## ZrO2 (I4_1/amd) and the strain along [001] under uniaxial stress needed for a target minimum direct gap

This search asks which strain along [001] under uniaxial stress gives ZrO2 (I4_1/amd) a minimum direct gap of 4.14 eV, to within 0.01 eV. Each step is a PBEsol calculation in VASP. Each candidate setting must come from this list: -1.5, 0, +1.5 and +3 %.

A first calculation at 0 % yields 4.10 eV. That is too low, and one run does not show which way to go, so we try +1.5 %. It gives 4.16 eV. Between 0 % and +1.5 %, which are adjacent settings, the result passes through 4.14 eV somewhere, but neither setting lands close enough. +1.5 % gets nearest, at 4.16 eV. A straight-line estimate places the crossing at about +1.0 %.